# Searching crystals that contain scandium for a target maximum zone-centre phonon frequency without LO shift

This search looks among 10 crystals that contain scandium for one whose maximum zone-centre phonon frequency without LO shift equals 254.6 cm⁻¹, within 20.0 cm⁻¹. Candidates are calculated one after the other with r2SCAN in the unnamed plane-wave code.

Earlier calculations provide the volume per atom for every candidate, as shown in the following table.

```
candidate          volume per atom (Å³)
Sc3GaAs4 (P3m1)                    25.0
LaScIn2O6 (P-6m2)                  14.7
Sc3AlIn2N6 (P31m)                  13.9
ScTlSe2 (R-3m)                     26.2
YSc2AlN4 (R3m)                     11.4
Sc2GaCo (P4/mmm)                   17.3
La2ScInO6 (R-3)                    13.7
Sc4In3N7 (C2/m)                    11.9
Y2ScGaN4 (R-3m)                    12.5
ScAlGa2N4 (P-42m)                  11.9
```

In earlier results for crystals that contain scandium, the maximum zone-centre phonon frequency without LO shift mostly falls as the volume per atom rises, so that a larger volume per atom goes with a lower maximum zone-centre phonon frequency without LO shift. The candidates are chosen accordingly. The first candidate is La2ScInO6, with a calculated maximum zone-centre phonon frequency without LO shift of 675.1 cm⁻¹. Because the value is too high, the search turns to ScTlSe2, which has a larger volume per atom (26.2 Å³). The calculation gives 265.8 cm⁻¹. The search is complete after two runs, because this crystal matches the target within the tolerance.